**Finding the pressure at which AlBP2 (P-4m2) reaches a target change in volume per atom**

Finding the pressure at which the change in volume per atom of AlBP2 (P-4m2) is −7.3 %, within 0.4 %, took several PET-OMAD-S calculations in UPET 0.3.1, which I describe below. The settings open to us are 5, 10, 15 and 20 GPa, and no other values can be run.

The first setting was 20 GPa, with a result of −13.0 %. With the first run at the very end of the range and its value too low, there was just one direction left to go. 15 GPa came next and gave −10.5 %.

Drawing a straight line through the last two results puts the target at roughly 8.6 GPa. The closest setting I could use was 10 GPa, and there the result was −7.5 %. Since this lies within the tolerance, the search was complete after three runs.